The aim is a density of states near the Fermi level of 0.385 states/eV per atom, within 0.040 states/eV per atom, among 13 crystals that contain vanadium. Each candidate gets its own PBEsol calculation in SIESTA 5.4.2.

Earlier calculations already give the mean nearest-neighbour distance of every candidate, listed below.

| candidate | structure | mean nearest-neighbour distance (Å) |
|---|---|---|
| VWC | Pmn2_1 | 2.04 |
| TiVAl2 | P4/mmm | 2.71 |
| V2In | I4/mmm | 2.62 |
| TaVF | Cm | 2.14 |
| NbV2N3 | P-6 | 1.95 |
| VFeO4 | Cmmm | 1.87 |
| VB2 | P6/mmm | 1.92 |
| TiVGe2 | P-6m2 | 2.62 |
| VMn4Cr2W | R-3m | 2.41 |
| VGeSnC | P3m1 | 2.14 |
| TaVC | P-3m1 | 2.10 |
| VRuO4 | Cmmm | 1.90 |
| V3Ge | Pm-3n | 2.43 |

Guiding the choice: in earlier results for crystals that contain vanadium, those with a larger mean nearest-neighbour distance mostly had a higher density of states near the Fermi level.

VWC is calculated first and gives 0.515 states/eV per atom.

Above target, so the next pick is VB2, whose mean nearest-neighbour distance, 1.92 Å, is smaller. Result: 0.391 states/eV per atom.

That matches the target within tolerance, and the search ends with this crystal.